### Selecting among films with (110) faces by surface energy

We look for a crystal with a surface energy of 1.56 J/m², within 0.10 J/m², among 10 films with (110) faces. Candidates are calculated one at a time with PBEsol, using GPAW. Earlier calculations give the mean nearest-neighbour distance of each candidate, as listed below.

<table>
<tr><th>candidate</th><th>crystal structure</th><th>film</th><th>mean nearest-neighbour distance (Å)</th></tr>
<tr><td>Cd3SeS2(110)</td><td>Cmc2_1</td><td>6.3 Å</td><td>2.4866</td></tr>
<tr><td>SrB6(110)</td><td>Pm-3m</td><td>5.9 Å</td><td>1.8532</td></tr>
<tr><td>BaB6(110)</td><td>Pm-3m</td><td>15.0 Å</td><td>1.9082</td></tr>
<tr><td>ZrHfNbN3(110)</td><td>I4mm</td><td>4.5 Å</td><td>2.1863</td></tr>
<tr><td>AlPt(110)</td><td>CsCl type</td><td>10.8 Å</td><td>2.5918</td></tr>
<tr><td>MoN(110)</td><td>I4/mmm</td><td>8.0 Å</td><td>1.9995</td></tr>
<tr><td>Mn2CdSi(110)</td><td>P4/mmm</td><td>5.8 Å</td><td>2.5060</td></tr>
<tr><td>AlSb(110)</td><td>zinc blende</td><td>6.5 Å</td><td>2.6609</td></tr>
<tr><td>NaC(110)</td><td>I4_1/acd</td><td>9.5 Å</td><td>1.8891</td></tr>
<tr><td>Cs2PtBr6(110)</td><td>Fm-3m</td><td>3.8 Å</td><td>2.7158</td></tr>
</table>

In earlier results for films with (110) faces, the mean nearest-neighbour distance and the surface energy mostly move in opposite directions, so that a larger mean nearest-neighbour distance tends to mean a lower surface energy. The candidates are picked with this in mind.

The search begins with MoN(110). Its surface energy is 1.99 J/m².

The result is above the target. We therefore move to a crystal with a larger mean nearest-neighbour distance, namely ZrHfNbN3(110) (2.1863 Å), which gives 1.56 J/m².

This is the crystal the search was looking for.